### Density of Ti (hcp) as a function of biaxial strain in the (0001) plane, and where it meets the target

We want to know at which biaxial strain in the (0001) plane the density of Ti (hcp) comes to 4.47 g/cm³, give or take 0.01 g/cm³. The calculations were done with GFN1-xTB in tblite. I should say that runs are possible at -2.4, -1.6, -0.8 and 0 % and at nothing in between.

The first run, at -1.6 %, gave 4.43 g/cm³. The value so far is too low. Since stretching a crystal usually lowers its density, the next setting belongs on the side that corrects this, so I tried -2.4 %, which gives 4.47 g/cm³. That meets the target within the tolerance, so there was no need to go further. In all, the search used two runs.